# Crystals of 5 elements: search for a set effective electron mass

Calculations with PBE in FLEUR were made for one candidate after another, to find among 12 crystals of 5 elements one with an effective electron mass of 0.24 mₑ within 0.01 mₑ. The crystal structures had been relaxed beforehand with PBEsol. Earlier calculations had already given the band gap of every candidate. These values were as follows.

```
candidate               band gap (eV)
MgZnSiSnO6 (R3)                  2.65
MgZn2CdSe2S2 (Cm)                1.69
Cs2AgBiI4Br2 (I4/mmm)            0.80
BaSrZrPbO6 (F-43m)               2.52
BaTaAlPbO6 (F-43m)               3.41
BaSrZrSnO6 (Pmmm)                3.60
Cs2AlInBr2Cl4 (I4/mmm)           2.32
MgZn2CdSe2S2 (P2)                1.63
Mg2Sc2GaInC4 (I-42m)             0.43
CsKAgSbCl6 (F-43m)               1.20
MgHfTiPbO6 (F-43m)               1.78
CsKNaAlH6 (F-43m)                2.34
```

In earlier results for crystals of 5 elements, those with a larger band gap had mostly shown a larger effective electron mass. The candidates were selected on this basis. Calculation began with MgZnSiSnO6, whose effective electron mass came out at 0.31 mₑ. Since the value was above the target, the search moved to a smaller band gap with Cs2AlInBr2Cl4, at 2.32 eV, which gave 0.39 mₑ. With Cs2AlInBr2Cl4, the result went the wrong way despite the rule of thumb, which showed that the band gap alone did not settle the matter. The search was continued. A result that high called for a smaller band gap. The next candidate, Cs2AgBiI4Br2, with a band gap of 0.80 eV, gave 0.23 mₑ. This was the crystal that had been looked for, and the search ended.